The study seeks the pressure at which Y5Ge3 (P6_3/mcm) has a volume per atom of 23.36 Å³, within 0.08 Å³. We run PBEsol in Quantum ESPRESSO to find it. Runs are available at 0, 1.5, 3 and 6 GPa and at no other setting.

The search begins at 0 GPa, which gives 24.28 Å³. It is known that pressure lowers the volume per atom. As the present result is too high, the search continues with 1.5 GPa and finds 23.82 Å³. Drawing a straight line through the last two results places the target near 3.0 GPa. We take 3 GPa, the nearest setting we can use, and obtain 23.40 Å³. That meets the target of 23.36 Å³ within the tolerance, and the search stops after three runs.

All runs described so far appear below, listed in the order of execution.

\begin{tabular}{lr}
\hline
pressure (GPa) & volume per atom (Å³) \\
\hline
0 & 24.28 \\
1.5 & 23.82 \\
3 & 23.40 \\
\hline
\end{tabular}